Target maximum zone-centre phonon frequency without LO shift within crystals that contain tellurium

The task is to find, among 15 crystals that contain tellurium, one whose maximum zone-centre phonon frequency without LO shift is 203.8 cm⁻¹ within 9.0 cm⁻¹. Calculations use r2SCAN+rVV10 in the unnamed plane-wave code, one crystal at a time.

The candidates and their known mean atomic masses:

<table>
<tr><th>candidate</th><th>structure</th><th>mean atomic mass (u)</th></tr>
<tr><td>InTe</td><td>P-6m2</td><td>121.2</td></tr>
<tr><td>MoTeS</td><td>R3m</td><td>85.2</td></tr>
<tr><td>Ga3BiTe2Se4</td><td>Cm</td><td>98.9</td></tr>
<tr><td>PbAs2Te2Se2</td><td>R-3m</td><td>110.0</td></tr>
<tr><td>W3Te5O</td><td>Cm</td><td>133.9</td></tr>
<tr><td>PbAs2Te2O2</td><td>R-3m</td><td>92.0</td></tr>
<tr><td>PbAs2Te2S2</td><td>R-3m</td><td>96.6</td></tr>
<tr><td>Sr2Bi2Te5</td><td>P-3m1</td><td>136.8</td></tr>
<tr><td>VTe2</td><td>P6_3/mmc</td><td>102.0</td></tr>
<tr><td>Cd2TeSe</td><td>R3m</td><td>107.8</td></tr>
<tr><td>Mo3Te5Se</td><td>R3</td><td>111.6</td></tr>
<tr><td>Sc2PbTe4</td><td>R-3m</td><td>115.4</td></tr>
<tr><td>AlGeTe3</td><td>P-31m</td><td>96.5</td></tr>
<tr><td>Sb2Te2S</td><td>R3m</td><td>106.2</td></tr>
<tr><td>Bi2Te2S</td><td>R-3m</td><td>141.0</td></tr>
</table>

Earlier results show a pattern for crystals that contain tellurium. Those with a higher mean atomic mass mostly have a lower maximum zone-centre phonon frequency without LO shift, which guides the next pick.

1. PbAs2Te2Se2 is run first and yields 213.8 cm⁻¹.
2. Too high, so next is Mo3Te5Se, with its higher mean atomic mass (111.6 u). It comes out at 305.6 cm⁻¹.
3. Against the rule of thumb, Mo3Te5Se moved the result away from the target, so mean atomic mass alone does not decide. The search continues. Since the result is too high, W3Te5O is chosen next for its higher mean atomic mass of 133.9 u. Its calculated value is 502.3 cm⁻¹.
4. The rule of thumb fails for W3Te5O, whose result moved off target. Since mean atomic mass is not all that counts, more candidates follow. Since the result exceeds the target, Bi2Te2S follows, its mean atomic mass being higher at 141.0 u. The result is 202.8 cm⁻¹.

This crystal is the one looked for, found after four runs.